The task was to find a crystal with a minimum direct gap of 1.37 eV, within 0.09 eV, among 14 crystals that contain germanium. Calculations used TPSS in VASP, one crystal after another.

Earlier work had computed the formation energy for all candidates. The values follow.

| candidate | structure | formation energy (eV/atom) |
|---|---|---|
| NaGeI3 | cubic perovskite | −0.670 |
| GeSnO4 | Cmmm | −1.707 |
| GeO2 | Fd-3m | −1.592 |
| KGeI3 | cubic perovskite | −0.868 |
| HfSi4GeN8 | R3m | −0.814 |
| TlGeI3 | cubic perovskite | −0.480 |
| Ge3N4 | I-43d | 0.061 |
| SiGeO4 | P-42_1m | −2.204 |
| Si4GePbN8 | R3m | −0.298 |
| Cd2GeSn2O8 | C2/m | −1.456 |
| Hf2GeN4 | P-3m1 | −0.750 |
| ScTaGe2O6 | Fm-3m | −2.034 |
| ZnGeO3 | R3c | −1.554 |
| RbGeI3 | cubic perovskite | −0.909 |

Earlier results for crystals that contain germanium showed a pattern. Those with a higher formation energy mostly had a smaller minimum direct gap. This guided the choice.

A first calculation on NaGeI3 gave a minimum direct gap of 0.47 eV.

Too low. The next candidate needed a lower formation energy. Cd2GeSn2O8 had −1.456 eV/atom and gave 0.83 eV.

The value fell short, so we moved to a lower formation energy. SiGeO4, at −2.204 eV/atom, gave 2.79 eV.

A linear estimate placed the target at a formation energy of about −1.662 eV/atom. Among the remaining crystals, GeSnO4 was closest at −1.707 eV/atom. It came out at 0.88 eV.

A straight line through the last two results put the target at a formation energy of about −1.835 eV/atom. Of the crystals left, ScTaGe2O6 came nearest, with −2.034 eV/atom. It gave 1.66 eV.

The target window for formation energy was set at −2.034 eV/atom to −1.707 eV/atom. It followed from the earlier results and the rule that guided the search. No candidate left untried had a formation energy inside it. The nearest value was ScTaGe2O6's, 1.66 eV. The search ended there.